Which of 11 crystals of space group P2_1/c reaches a band gap of 2.99 eV, within 0.10 eV? To answer this, I computed the band gap of one candidate at a time with PBE in VASP. Before these calculations, I had relaxed all structures with PBEsol.

The candidates and their known mean atomic masses are shown in the table below.

```
candidate  mean atomic mass (u)
La2YScO6                  50.77
PdSeS                     72.48
BaGa2As2                  85.32
SrSiN2                    35.93
TiO2                      26.62
TaMoO4                    56.82
ZrO2                      41.07
ZrS2                      51.78
HfSiO4                    45.10
ZrSe2                     83.06
ZrTiPb2O6                 64.95
```

I chose candidates using a trend seen in earlier results for crystals of space group P2_1/c: those with a higher mean atomic mass mostly have a smaller band gap.

I started the search with PdSeS, whose band gap came out as 0.00 eV.

The result lies below the target, which calls for a lower mean atomic mass. I took SrSiN2, at 35.93 u, and its calculation gave 3.05 eV.

With this result inside the tolerance, I identified this crystal as the one sought.